### Setting the lattice parameter c of Zn4Te3Se (R3m) by share of Te replaced by S

I ran PET-MAD-S 1.6 in UPET 0.3.1 to find the share of Te replaced by S at which Zn4Te3Se (R3m) reaches a lattice parameter c of 12.8183 Å. The tolerance was 0.0600 Å. I can only run it at 0, 16.7, 50, 83.3 and 100 %.

I started at 83.3 %. That gives 13.0323 Å. This is too high. I needed a second point to see the direction. At 16.7 % I get 13.8744 Å. The last step moved the result away from the target. 100 %, on the opposite side, gives 12.8084 Å. This is close enough to 12.8183 Å. The search ends after three runs.